### Dependence of the band gap of K2S (antifluorite) on the thickness of a film with (111) faces and choice of a working point

The question here is which thickness of a film with (111) faces gives K2S (antifluorite) a band gap of 2.67 eV, to within 0.01 eV. Calculations with HSEsol, run in VASP, are used to answer it. Before these calculations, the crystal structures had been relaxed with r2SCAN. The possible settings for a run are limited to 4.3, 8.6, 12.9 and 17.2 Å, so the answer has to be found among these values.

At 8.6 Å, the starting point, the calculation gives 2.87 eV.

The value lies above the target, and a single point does not tell the direction, so we try 4.3 Å next and obtain 2.67 eV. With this the target of 2.67 eV is met within the tolerance, and the search is complete.